This brief searches 11 crystals of three elements for one whose effective hole mass is 1.327 mₑ, to within 0.040 mₑ. Each candidate is calculated in turn with PBE, using CP2K. These calculations start from structures that had already been relaxed with PBEsol.

Below, the minimum direct gap of each candidate is given as found in earlier calculations.

```
candidate  structure  minimum direct gap (eV)
Ga5As4P          R3m                      0.6
YTaO4          P-4m2                      2.9
Li7VO6            R3                      1.9
ZnSnSe2         P3m1                      1.0
LaSc3O6         P3m1                      3.6
Al2InP3           Cm                      1.8
B2PN           P-4m2                      0.5
Si3GeO8         Cmmm                      3.7
Ga5C3N        P6_3mc                      0.3
LiPN2          I-42d                      4.7
Cd2As3I         C2/c                      1.2
```

For crystals of three elements, earlier results suggest that the minimum direct gap and the effective hole mass tend to rise together. Candidates with a larger minimum direct gap are therefore expected to have a larger effective hole mass.

The search begins with Li7VO6. Its effective hole mass is 1.077 mₑ. The result lies below the target. The next candidate therefore has a larger minimum direct gap: LaSc3O6, at 3.6 eV, which gives 1.427 mₑ. A linear estimate based on the last two results points to a minimum direct gap of about 3.1 eV, and YTaO4, the nearest remaining candidate at 2.9 eV, yields 1.336 mₑ. This crystal meets the target within the tolerance, which ends the search after three runs.